The aim here is to find, among 11 crystals of space group P4/mmm, one with a minimum direct gap of 3.584 eV to within 0.100 eV. Each candidate is calculated in turn using HSE06@PBE in GPAW. We used crystal structures relaxed earlier with r2SCAN. The mean atomic mass is already known for each candidate and is listed below.

| candidate | mean atomic mass (u) |
|---|---|
| K2PtCl4 | 59.30 |
| Sr3HfSn2O9 | 54.85 |
| Sr3Hf2SnO9 | 58.84 |
| HfGeSO2 | 63.04 |
| K2SnPbCl6 | 61.68 |
| RbHf2GaO6 | 60.82 |
| CsSnBrCl2 | 80.48 |
| Cs2CdPbBr6 | 106.49 |
| TaBrO2 | 73.21 |
| Ba2LuTaO6 | 72.66 |
| Ca2ZrHfO6 | 44.59 |

Among crystals of space group P4/mmm, earlier results indicate that the mean atomic mass and the minimum direct gap tend to move in opposite directions. This is used to guide the choice.

Our first calculation, for K2SnPbCl6, yields 1.749 eV. The last result is too low, which points to a crystal with a lower mean atomic mass. For Ca2ZrHfO6, with 44.59 u, we get 5.756 eV. The last two results, joined by a straight line, suggest a mean atomic mass of about 53.85 u. The closest remaining match is Sr3HfSn2O9, with 54.85 u, giving 4.042 eV. A straight line through the last two results puts the target at a mean atomic mass of about 57.59 u. Of the remaining candidates, Sr3Hf2SnO9 (58.84 u) comes closest, and it gives 5.052 eV. Contrary to expectation, Sr3Hf2SnO9 takes us further from the target. The mean atomic mass is evidently not the whole story, and the search continues. Since the result is above the target, the next candidate should have a higher mean atomic mass. We pick RbHf2GaO6 (60.82 u), which gives 3.485 eV. So this crystal is the one sought, found in five runs.